Using CP2K with PBEsol, candidates from 12 crystals that contain barium are calculated one by one until one has an effective electron mass of 0.46 mₑ within 0.02 mₑ. All crystal structures had been relaxed with r2SCAN before these calculations. Listed below is the band gap for each candidate, taken from earlier calculations.

```
candidate,band gap (eV)
BaSrTe4O12 (Amm2),1.882
BaSn2PbO6 (Pmm2),0.798
BaNaTiNbO6 (F-43m),1.570
BaLiTiNbO6 (F-43m),1.579
BaAl2SnO6 (I-42m),0.900
BaZr2PbO6 (Fm-3m),2.961
BaSrZrTiO6 (Pmmm),2.199
BaSO4 (Cmcm),5.552
Ba3BPO7 (P6_3mc),3.409
BaSrHfTiO6 (Pmmm),2.288
BaSrHf2O6 (I-42m),3.885
BaHf2PbO6 (Amm2),3.737
```

Among crystals that contain barium, earlier results show that a larger band gap mostly goes with a larger effective electron mass, and the choice follows this.

Starting with BaHf2PbO6 gives 0.87 mₑ. That is too high, so a crystal with a smaller band gap is next: BaNaTiNbO6, whose band gap is 1.570 eV. It gives 0.45 mₑ. This crystal is the one sought, matching 0.46 mₑ. The search ends after two runs.